### Finding a target uniaxial stress for CaSn3 (Cu3Au type) by varying the strain along [111] under uniaxial stress

Here we search for the strain along [111] under uniaxial stress that gives CaSn3 (Cu3Au type) a uniaxial stress of -0.9 GPa, with a tolerance of 0.2 GPa, by running r2SCAN calculations in VASP 6.6.1. Runs are available at -2.4, -1.2, +1.2 and +2.4 % and at no other settings.

Our starting point is -2.4 %, which gives -1.9 GPa. The value so far is too low. We know that more stretching needs more tensile stress, so the next setting to try is +1.2 %. It gives 0.9 GPa. A straight line through the last two runs reaches the target at about -1.1 %. The nearest available setting is -1.2 %, which gives -1.0 GPa. That is within the tolerance, and no further runs are needed.